**Biaxial strain in the (0001) plane required for a target mean nearest-neighbour distance in CdHgSeS (P3m1)**

For CdHgSeS (P3m1), runs with PBEsol in GPAW were used to locate the biaxial strain in the (0001) plane that gives a mean nearest-neighbour distance of 2.5520 Å ± 0.0010 Å. Calculations are available only at the following settings: -2.4, -1.6, -0.8 and 0 %.

The run at 0 %, the first of the series, gives 2.5707 Å. As stretching a crystal usually moves its atoms apart, and the value obtained so far was too high, the search continued with -0.8 %. The result was 2.5626 Å. From the last two points, a linear estimate puts the target at roughly -1.85 %. The nearest setting is -1.6 %, where the result is 2.5549 Å. The change was in the correct direction but too small, so the search continues to -2.4 %, which gives 2.5480 Å. The search ends without a match. Settings -2.4 % and -1.6 % are neighbours, and their results bracket 2.5520 Å, yet both fall outside the tolerance. Linear interpolation places the target at roughly -1.94 %. The nearest result is that of -1.6 %, namely 2.5549 Å.